# Selecting from films with (10-10) faces by surface energy

Which of 11 films with (10-10) faces has a surface energy of 0.920 J/m², within 0.030 J/m²? The surface energy is calculated for one candidate at a time with r2SCAN in GPAW.

As a starting point, the table below gives the mean nearest-neighbour distance of each candidate, taken from earlier calculations.

| candidate | crystal structure | film | mean nearest-neighbour distance (Å) |
|---|---|---|---|
| AlAs(10-10) | wurtzite | 13.9 Å | 2.43 |
| GaAs(10-10) | wurtzite | 10.3 Å | 2.42 |
| ZnSe(10-10) | wurtzite | 13.8 Å | 2.41 |
| MgS(10-10) | wurtzite | 3.5 Å | 2.36 |
| ZnO(10-10) | wurtzite | 8.5 Å | 1.90 |
| BeS(10-10) | wurtzite | 17.7 Å | 2.08 |
| InN(10-10) | wurtzite | 9.2 Å | 2.09 |
| MgTe(10-10) | wurtzite | 15.8 Å | 2.76 |
| Al(10-10) | hcp | 12.3 Å | 2.79 |
| SiO2(10-10) | R32 | 4.6 Å | 1.61 |
| AlP(10-10) | wurtzite | 13.4 Å | 2.33 |

Among films with (10-10) faces, a larger mean nearest-neighbour distance has mostly gone together with a lower surface energy in earlier results, and the choice of candidates is guided by this.

The first candidate is GaAs(10-10), with a surface energy of 0.615 J/m². This is too low, so a crystal with a smaller mean nearest-neighbour distance comes next: InN(10-10), whose mean nearest-neighbour distance is 2.09 Å. It gives 1.429 J/m². A linear estimate from the last two results places the target near a mean nearest-neighbour distance of 2.30 Å. The closest remaining candidate is AlP(10-10) (2.33 Å), which yields 0.914 J/m². This crystal matches the target of 0.920 J/m² within the tolerance and is the one that was looked for.